**Searching crystals of space group Cmcm that contain silver for a target formation energy**

Among 11 crystals of space group Cmcm that contain silver, I looked for one with a formation energy of -0.1635 eV/atom, within 0.0400 eV/atom. I calculated the formation energy with r2SCAN in VASP 6.6.1, one candidate at a time.

Each candidate's volume per atom is known from earlier calculations and is given in the following table.

\begin{tabular}{lr}
\hline
candidate & volume per atom (Å³) \\
\hline
AgCl & 20.4 \\
CsAg2Br3 & 34.8 \\
Cu2AgBr3 & 25.7 \\
LiAg & 16.6 \\
CsAg2BrCl2 & 31.9 \\
CsAg2Cl3 & 30.9 \\
AgPbI3 & 36.9 \\
MgAg & 18.6 \\
CuAgSe & 20.1 \\
Li2AgBi & 21.8 \\
MgZnAg & 17.7 \\
\hline
\end{tabular}

Among crystals of space group Cmcm that contain silver, the earlier calculations mostly pair a larger volume per atom with a lower formation energy. I applied this rule only to crystals of space group Cmcm that contain silver when choosing the next candidate.

1. First I calculated Cu2AgBr3 and got -0.3933 eV/atom.
2. Too low. I picked Li2AgBi next, with a smaller volume per atom of 21.8 Å³, and obtained -0.3663 eV/atom.
3. To bring the value up, I turned to a crystal with a smaller volume per atom. That was MgAg, at 18.6 Å³, which gave -0.1558 eV/atom.

Since this result is within the tolerance, I stopped here. This is the crystal the search was for.